How the thickness of a film with (0001) faces must be set to reach the wanted density of states near the Fermi level in VSi2 (P6_222)

Problem: at which thickness of a film with (0001) faces does the density of states near the Fermi level of VSi2 (P6_222) reach 0.93 states/eV per atom, to within 0.01 states/eV per atom? This is answered by calculations with r2SCAN+rVV10 in VASP. All structures were first relaxed using PBE. The runs are restricted to 6.4, 8.5, 10.6 and 12.7 Å, and no other settings are available.

A first calculation at 6.4 Å yields 1.02 states/eV per atom. The first run, at the outermost setting, gave a value that is too high. With that, the search can only move in one direction. Next comes 10.6 Å, with a result of 0.87 states/eV per atom.

The results at 6.4 Å and 10.6 Å bracket the target. At 8.5 Å, between them, we obtain 0.94 states/eV per atom. This falls within the tolerance, which ends the search.

Below is a summary of every run, listed in the order in which it was done.

| thickness (Å) | DOS within 0.2 eV of the Fermi level (states/eV per atom) |
|---|---|
| 6.4 | 1.02 |
| 10.6 | 0.87 |
| 8.5 | 0.94 |